Tuning the density of TiTaGaO6 (P4_2nm) by pressure

Problem: for TiTaGaO6 (P4_2nm), which pressure brings the density to 6.925 g/cm³ within 0.010 g/cm³? Each trial is a PBEsol calculation in SIESTA. Only the settings 0, 2.5, 5 and 7.5 GPa can be used for runs.

A first run at 7.5 GPa yields 6.998 g/cm³. Because pressure raises the density, a result that is too high calls for 2.5 GPa next. It gives 6.855 g/cm³. A straight line through the last two runs reaches the target at about 4.9 GPa. The nearest available setting is 5 GPa, which gives 6.928 g/cm³. Close enough to 6.925 g/cm³, within the tolerance. Done.